Target: a volume per atom of 15.6 Å³, within 0.2 Å³. Candidates: 11 crystals of space group Pm that contain silicon. Method: PET-OMAD-S in UPET 0.3.1, one crystal per run. For each candidate the mean atomic mass is known in advance. The values are as follows.

| candidate | mean atomic mass (u) |
|---|---|
| Si2Ge3SnN8 | 36.06 |
| Li6WSiO8 | 23.85 |
| Si4GeSn2C5 | 40.20 |
| Zr2TiNbSi4 | 54.45 |
| HfTiTa2Si8 | 67.74 |
| Si4GeSnN8 | 29.70 |
| Ti3WSi4 | 54.97 |
| Si3Ge3Sn2 | 67.45 |
| ZrTiMo2Si4 | 55.42 |
| HfTi2TaSi4 | 70.94 |
| Ta2Nb2Si3Ge | 88.07 |

Among crystals of space group Pm that contain silicon, a higher mean atomic mass has mostly gone with a larger volume per atom in earlier results, and this guides which candidate to try next.

1. We start with HfTiTa2Si8. It gives 14.7 Å³.
2. That is below the target, so the next candidate should have a higher mean atomic mass: HfTi2TaSi4, whose mean atomic mass is 70.94 u. It gives 15.1 Å³.
3. To bring the value up toward the target, we try a higher mean atomic mass. Ta2Nb2Si3Ge, at 88.07 u, gives 15.9 Å³.

Based on the results so far and the rule used to guide the search, the crystal we want should have a mean atomic mass between 70.94 u and 88.07 u. None of the remaining untried candidates falls in that range. The closest result was that of Ta2Nb2Si3Ge, at 15.9 Å³.